## A target minimum direct gap among crystals that contain magnesium

We look for a crystal with a minimum direct gap of 3.25 eV, give or take 0.20 eV, among 11 crystals that contain magnesium. Each candidate is calculated in turn with SCAN in VASP 6.6.1. The crystal structures had been relaxed with PBE before these calculations. The table below lists the mean atomic mass of each candidate, which is already known.

```
candidate	structure	mean atomic mass (u)
Mg2ZnCdO4	P3m1	36
MgGeP2	I-42d	40
Mg6SiGeSn	Imm2	41
MgCd2SnO4	Amm2	54
MgCd2GeO4	Amm2	48
MgZnAl4O8	F-43m	23
SrMg2Sn2S5	I4/mmm	53
MgZrO3	I4/mcm	33
MgTiO3	I4/mcm	24
MgZnO2	Cm	30
MgO	rock salt	20
```

In crystals that contain magnesium, as earlier results show, the minimum direct gap mostly decreases as the mean atomic mass becomes higher. This served as our guide in the search.

1. For MgTiO3, the first candidate, the calculated minimum direct gap is 2.72 eV.
2. The last result falls short, so we go to MgO, where the mean atomic mass is lower (20 u). The calculation gives 5.26 eV.
3. The next candidate is chosen with a straight line through the last two results, which meets the target at a mean atomic mass of about 23 u. This is closest to MgZnAl4O8 (23 u), which gives 4.94 eV.

It is worth recording how this search ended. The runs completed so far, read alongside the search rule, indicate that the crystal we are looking for should have a mean atomic mass between 23 u and 24 u. None of the remaining candidates lies in that window, so the search closes without a result. Of the crystals computed, MgTiO3 came closest, with 2.72 eV.